The question addressed here is at which strain along [1-100] under uniaxial stress the volume per atom of Ga3InP4 (R3m) reaches 23.038 Å³, within 0.030 Å³, and it is answered by GFN1-xTB calculations in tblite 0.8.0. Calculations are available only at -2.4, -1.2, 0, +1.2 and +2.4 %, so the answer can be given only in terms of these settings.

At -2.4 %, the initial run produces 22.891 Å³. The value obtained so far is too low, and since stretching a crystal usually gives it more volume, the next run was placed at -1.2 %, which gave 23.021 Å³. This lies within the tolerance of the target, and the search therefore ends here.